The lattice thermal conductivity at 300 K of crystals that contain zinc: a search for a set value

Here we have 13 crystals that contain zinc. We want one whose lattice thermal conductivity at 300 K is 10.55 W/(m K), give or take 0.50 W/(m K). The runs use PET-OMAD-S in UPET 0.3.1, one candidate at a time.

For each candidate we already know the mean atomic mass:

| candidate | structure | mean atomic mass (u) |
|---|---|---|
| MgZn3Se2S2 | P3m1 | 55 |
| SrZn2N2 | P-3m1 | 49 |
| Mg3ZnGe2O8 | R-3m | 29 |
| ZnAl2O4 | spinel | 26 |
| Zn3HgSe2S2 | P3m1 | 77 |
| Zn5Te2Se3 | R3m | 82 |
| CdZnS2 | P3m1 | 60 |
| Ca2ZnN2 | I4/mmm | 35 |
| Mg2Zn2TeS3 | P3m1 | 50 |
| ZnCd2Te3 | Imm2 | 112 |
| Mg2ZnO3 | I4/mmm | 27 |
| ZnCu2GeTe4 | I-4 | 97 |
| Zn6Te3Se2S | P3m1 | 80 |

Among crystals that contain zinc, a higher mean atomic mass mostly goes with a lower lattice thermal conductivity at 300 K. Earlier results show this. It guides our choice.

The search begins with Zn6Te3Se2S, which gives 7.08 W/(m K). This lies below the target. So we move to a lower mean atomic mass. MgZn3Se2S2 has 55 u and gives 10.76 W/(m K). The result is close enough to 10.55 W/(m K), and the search stops here.